Search among sheets that contain tellurium for a crystal with a given ionisation energy

Calculations with r2SCAN in GPAW 26.7.0 were run on one candidate at a time to find which of 8 sheets that contain tellurium had an ionisation energy of 5.242 eV, within 0.020 eV. Before these calculations, the structures had been relaxed with r2SCAN+D3(BJ). The following values of band gap, one per candidate, came from earlier calculations.

```
candidate,form,band gap (eV)
Sn4TeSe4S3,single layer,1.02
As2Te3,2 layers,0.62
Bi2Te3,2 layers,0.87
GaTe,single layer,1.85
Hf2TeSeS2,single layer,0.36
MoTeSe,2 layers,1.25
BiSbTe2Se,single layer,0.93
InTe,2 layers,1.35
```

The choice was guided by earlier results for sheets that contain tellurium: in most of them, a larger band gap came with a higher ionisation energy. The first candidate was InTe, with an ionisation energy of 5.308 eV. To bring the value down toward the target, MoTeSe was taken next for its smaller band gap of 1.25 eV. The result was 5.673 eV. The result for MoTeSe did not follow the rule of thumb and moved away from the target. Band gap was evidently not all that mattered, and further candidates were calculated. Since the last result exceeded the target, Bi2Te3 was tried next, as its band gap of 0.87 eV was smaller. It gave 5.246 eV. This crystal was within the tolerance of the target, and the search ended after three runs.